Target: ionisation energy of InCuSe2 (I-42d) equal to 5.31 eV within 0.02 eV, varying thickness of a film with (110) faces. Method PBEsol, code Quantum ESPRESSO 7.5. Only 4.1, 6.1, 8.2 and 10.2 Å can be run, and nothing in between.

Starting at 10.2 Å gives 5.01 eV. Too low at the extreme setting means the remaining settings are all on one side. The next run uses 8.2 Å and returns 5.04 eV.

Continuing in the same direction to 6.1 Å gives 5.14 eV. That step went the right way but not far enough, so next is 4.1 Å: 5.32 eV. The target was 5.31 eV, and this result is within the tolerance, which ends the search.